At which share of Be replaced by Hf does the lattice parameter a of Be (hcp) come to 2.97 Å, within 0.05 Å? Calculations with PET-OMAD-S in UPET are used to answer this. Calculations are available only at the following settings: 0, 12.5, 75 and 100 %.

At 12.5 %, the first run yields 2.57 Å. That falls short of the target, but one point alone does not indicate which way to go. A second run at 75 % gives 2.98 Å. That is close enough to 2.97 Å, and no further runs are made. In total two runs were needed. Interpolated between the runs, the setting for exactly 2.97 Å is about 73.5 %.